At which pressure does the mean nearest-neighbour distance of LiCuS (half-Heusler) reach 2.2834 Å, within 0.0040 Å? Calculations with PBEsol+D3(BJ) in SIESTA 5.4.2 answer this. Keep in mind that the crystal can be computed at 0, 4, 8 and 12 GPa only.

The search begins with a run at 0 GPa, which gives 2.3453 Å. The value so far is too high. Since pressure usually brings the atoms closer together, the next setting to try is 4 GPa, which gives 2.3116 Å. A linear estimate based on the last two runs gives about 7.3 GPa. Running at the nearest setting, 8 GPa, yields 2.2834 Å. This is within the tolerance of the target, so the search ends here.